### Which of the crystals of four elements has the desired mean nearest-neighbour distance?

Among 10 crystals of four elements, I looked for one with a mean nearest-neighbour distance of 2.673 Å (within 0.030 Å), calculating candidates one by one with PBE in Quantum ESPRESSO.

The candidates and their known mean atomic masses are as follows.

| candidate | mean atomic mass (u) |
|---|---|
| Au2PbSbP (Amm2) | 150.8 |
| In2AuPtGe2 (R-3m) | 127.8 |
| Sr2FeOsO6 (Fm-3m) | 51.7 |
| HfTiNb2O8 (Cmm2) | 45.0 |
| ZrHfTi2O8 (Pm) | 41.1 |
| TaNbAg2O6 (R-3) | 58.6 |
| AlIn3AsP3 (Pmmm) | 67.4 |
| K2AlAgCl6 (Fm-3m) | 42.6 |
| CdSnPbS3 (Pm) | 89.1 |
| TiNbCr2N2 (P4mm) | 45.5 |

As a guide, earlier results for crystals of four elements suggest that a higher mean atomic mass usually goes with a larger mean nearest-neighbour distance, and candidates are chosen on that basis.

1. For the first candidate, HfTiNb2O8, the mean nearest-neighbour distance comes out as 2.031 Å.
2. Too low, so In2AuPtGe2 was next, as its mean atomic mass of 127.8 u is higher. The result was 2.730 Å.
3. The value is too high. Moving to a lower mean atomic mass, the next candidate was CdSnPbS3, with 89.1 u, and it gave 2.697 Å.

This is the crystal in question, and the search ends after three runs.